Among 15 crystals of three elements, one with a band gap of 2.0 eV, within 0.1 eV, is wanted. Calculations with mBJ in VASP treat one candidate at a time. The crystal structures had been relaxed beforehand with a different method, PBEsol. The table below lists the mean atomic masses of the candidates, which are already known.

| candidate | structure | mean atomic mass (u) |
|---|---|---|
| Ge2SiN4 | R3m | 32.77 |
| OsSnO | Pmn2_1 | 108.31 |
| YSc4N5 | Immm | 33.88 |
| Mg2ZnO3 | P-3m1 | 27.00 |
| HgAl2Se4 | I-4 | 81.49 |
| Ta3VS10 | P-4 | 65.31 |
| CdH2O2 | Cm | 29.28 |
| Ge3SnSe4 | Pm | 81.56 |
| Mg2HgTe3 | P3m1 | 105.33 |
| Pb2OF5 | C2/m | 65.67 |
| AlB3P4 | P-43m | 22.91 |
| Ca2BeN2 | I4/mmm | 23.44 |
| MgSiN2 | P3m1 | 20.10 |
| TiSi4C5 | R3m | 22.03 |
| Al5AsP4 | Cm | 33.37 |

Among crystals of three elements, a higher mean atomic mass has in earlier results mostly gone together with a smaller band gap. The search draws on this tendency.

The search starts with YSc4N5. The result is 0.9 eV. This is too low, so a crystal with a lower mean atomic mass comes next. It is MgSiN2, with a mean atomic mass of 20.10 u, and it gives 2.4 eV. A linear estimate gives a mean atomic mass of about 23.77 u for the target. Of the candidates left, Ca2BeN2 lies closest, at 23.44 u. It gives 2.4 eV. Too high a result points to a crystal with a higher mean atomic mass. The choice is Ge2SiN4, with 32.77 u. It yields 3.3 eV. The result for Ge2SiN4 moved away from the target, against the rule of thumb. The mean atomic mass is evidently not all that counts. The search continues. The next candidate, Al5AsP4, has a higher mean atomic mass of 33.37 u, since the last result was too high. It gives 2.0 eV. This lies within the tolerance. This crystal is the one that was sought.